Screening the band gap of crystals of three elements

The search covers 10 crystals of three elements, looking for a band gap of 1.33 eV with a tolerance of 0.06 eV. Each candidate is calculated separately with GLLB-SC in GPAW 26.7.0. Before these calculations, the geometries were relaxed with PBE+D3(BJ). The table gives the known mean atomic mass of every candidate.

```
candidate	structure	mean atomic mass (u)
ZrHfS4	P-3m1	66.3
MgCdCl4	P2/m	46.4
Bi2Te2Se	R3m	150.4
HfSnS4	P-3m1	70.9
ScB7N8	Cm	14.5
Mo4Se7S	P3m1	80.7
ZrHfS4	C2/m	66.3
Ga8Se7S	P3m1	71.4
TiSnS4	P3m1	49.1
W3Se2S4	Cm	93.1
```

Within crystals of three elements, those with a higher mean atomic mass have mostly shown a smaller band gap in earlier results, and the selection follows this rule. The search opens with ScB7N8, at 2.56 eV. The next candidate, MgCdCl4, has a higher mean atomic mass of 46.4 u, chosen because the last result was too high. Its result is 6.31 eV. Against the rule of thumb, the value for MgCdCl4 is further from the target than before. The mean atomic mass is therefore not all that counts, and further candidates follow. With the result above the target, the search moves to a higher mean atomic mass and takes Bi2Te2Se (150.4 u), which gives 0.85 eV. A value that is too low calls for a lower mean atomic mass, so W3Se2S4, whose mean atomic mass is 93.1 u, is calculated next, giving 1.36 eV. This is the crystal sought, and the search ends.